**Finding the pressure that gives NdFeO3 (cubic perovskite) a chosen change in volume per atom**

At which pressure does the change in volume per atom of NdFeO3 (cubic perovskite) come to −6.5 %, within 0.3 %? We determine this with PBEsol in VASP. Only the settings 5, 10, 15 and 20 GPa are open to calculation.

We start at 5 GPa and obtain −2.4 %.

A first result above the target at the outermost setting leaves only one direction open. The search therefore turns to 15 GPa and finds −6.4 %.

The value falls within the tolerance, and the search concludes here.